To find where the band gap of SiGeO4 (C2) comes to 3.97 eV, within 0.02 eV, we vary the strain along [100] under uniaxial stress and calculate each setting with PBE in VASP. Each candidate setting must come from this list: -1.2, 0, +1.2 and +2.4 %.

At +1.2 %, the calculation returns 3.79 eV. Too low. To find the direction, we add a run at 0 % and obtain 3.90 eV. Fitting a straight line to the last two runs, we expect the target at about -0.8 %. The run at -1.2 %, the nearest setting, returns 3.98 eV. That is within the tolerance, so the search stops here.